Finding a crystal with a set mean nearest-neighbour distance among crystals that contain sodium

Task: among 12 crystals that contain sodium, find one with a mean nearest-neighbour distance of 2.6342 Å ± 0.0600 Å. Each candidate is calculated separately with LDA in GPAW.

The mean atomic mass of each candidate is already known:

| candidate | mean atomic mass (u) |
|---|---|
| Na2Mg3Te4 (P-43m) | 69.9 |
| NaBi2 (cubic Laves) | 147.0 |
| NaAuS (P6_3/mmc) | 84.0 |
| NaAlSi (P4/nmm) | 26.0 |
| NaSrLiGeS4 (I-4) | 39.8 |
| NaBi (P4/mmm) | 116.0 |
| Na2SrGeS4 (I-42m) | 41.8 |
| RbNaPb2Br6 (P4/mmm) | 100.2 |
| Na2PtC2 (P-3m1) | 53.0 |
| NaCaP (P-62m) | 31.3 |
| NaZnCO3F (P-6m2) | 23.9 |
| NaCu2Au2P4 (P-3m1) | 74.2 |

The mean atomic mass serves as a guide here, since earlier results for crystals that contain sodium show that a higher mean atomic mass mostly comes with a larger mean nearest-neighbour distance.

1. The calculation for NaZnCO3F, the first candidate, yields 1.6017 Å.
2. Too low, so next comes a crystal with a higher mean atomic mass: RbNaPb2Br6, at 100.2 u. It gives 3.1117 Å.
3. Linear estimate: mean atomic mass ≈ 76.1 u. Closest remaining candidate: NaCu2Au2P4, at 74.2 u. Result: 2.3150 Å.
4. The linear estimate is a mean atomic mass of about 84.6 u. Of the remaining candidates, NaAuS comes closest with 84.0 u, and it gives 2.6432 Å.

It meets the target 2.6342 Å, and the search ends with this crystal.